Among 15 crystals that contain palladium, is there one whose density comes to 10.826 g/cm³, within 0.300 g/cm³? The density of each candidate is worked out in turn, using SevenNet-l3i5 in SevenNet 0.13.0.

What we do know beforehand is the mean atomic mass of every candidate, as follows.

```
candidate     structure  mean atomic mass (u)
Ni3Ag2PdSn2          Pm                 91.96
Li2PdSb           F-43m                 60.52
NiAgAuPd             Cm                117.49
CoNiCuPd           Pmm2                 71.90
PdPb2            I4/mcm                173.61
NiPd2RuGe2        P-6m2                 86.31
PdF2             rutile                 48.14
Fe3Pd             Fm-3m                 68.49
MnCoNi3Pd3         Pmm2                 76.15
Co9PdPt2         P4/mmm                 85.58
PdIrGe            P-62m                123.76
Li2Pd3SeO8         R-3m                 38.58
AuPd             P4/mmm                151.69
CoPd3        Cu3Au type                 94.55
Fe7Pd6Pt         P4/mmm                 87.47
```

Earlier results for crystals that contain palladium show that those with a higher mean atomic mass mostly have a higher density as well, which helps to guide the choice. Beginning with CoNiCuPd, we obtain a density of 9.755 g/cm³. To bring the value up, the next choice has a higher mean atomic mass: NiPd2RuGe2, at 86.31 u, giving 10.206 g/cm³. A linear estimate from the two latest results places the target at about 106.12 u in mean atomic mass. NiAgAuPd, at 117.49 u, is the closest remaining candidate, giving 12.450 g/cm³. A straight line through the last two points suggests a mean atomic mass near 94.92 u. Of those left, CoPd3 (94.55 u) comes closest, and yields 10.808 g/cm³. With that result, the search has found its crystal, after four runs.